Using LDA in CP2K, we calculate the minimum direct gap of 10 crystals that contain phosphorus one by one until one reaches 1.467 eV within 0.060 eV.

Previous calculations supply the mean nearest-neighbour distance for each candidate, listed here.

```
candidate  structure  mean nearest-neighbour distance (Å)
Al2GaP3         Imm2                                 2.35
AlGa3P4          R3m                                 2.34
Al3B3PN5          Cm                                 1.59
Al8As5P3        Amm2                                 2.39
Al3SbP2         P3m1                                 2.39
Al6AsP5         C222                                 2.36
Al8AsP7          R3m                                 2.35
GaInP2           R3m                                 2.32
Al7SbAs5P        R3m                                 2.43
In6AsP5         C222                                 2.54
```

The search draws on earlier results for crystals that contain phosphorus, in which the minimum direct gap is mostly smaller where the mean nearest-neighbour distance is larger.

The first candidate is AlGa3P4, and its minimum direct gap comes out as 1.674 eV. The result exceeds the target. We therefore pick Al7SbAs5P, whose mean nearest-neighbour distance is larger at 2.43 Å, and obtain 0.841 eV. A linear estimate from the last two results suggests a mean nearest-neighbour distance of about 2.36 Å. Among those left, Al6AsP5 is closest with 2.36 Å. Its result is 1.432 eV. Al6AsP5 yields 1.432 eV and so meets the target. The search takes three runs.